# Finding the strain along [001] under uniaxial stress that sets the minimum optical phonon frequency of LiAl (Fd-3m)

For LiAl (Fd-3m), the strain along [001] under uniaxial stress is changed until the minimum optical phonon frequency is 291.1 cm⁻¹, within 0.7 cm⁻¹. All runs are done with PBE+D3(BJ) in CP2K 2026.2. Only the values 0, +1, +2 and +3 % can be sampled in the calculations.

The first run, at 0 %, gives 295.4 cm⁻¹. Run one used the outermost setting, and the value came out too high. The remaining settings are all on one side. The search moved to +2 %. This run gave 285.7 cm⁻¹. From a straight line through the last two points, the target lies at about +0.9 %. The run at +1 % gives 291.1 cm⁻¹. This result lies close enough to the target of 291.1 cm⁻¹. The search stops after three runs.

For reference, every run is listed below in the order it was made.

```
strain (%)  min. optical phonon at Γ (cm⁻¹)
0                                     295.4
2                                     285.7
1                                     291.1
```